The question is at which biaxial strain in its plane the work function of C (single layer) reaches 4.66 eV, within 0.01 eV. We answer it with LDA calculations in ABINIT. The settings we can actually compute are -1, 0, +1 and +2 %, and no others.

Run one, at 0 %: 4.49 eV.

Too low, and with a single point the direction is unclear. A second run at +2 % gives 4.66 eV. This is close enough to 4.66 eV, within the tolerance. The search ends after two runs.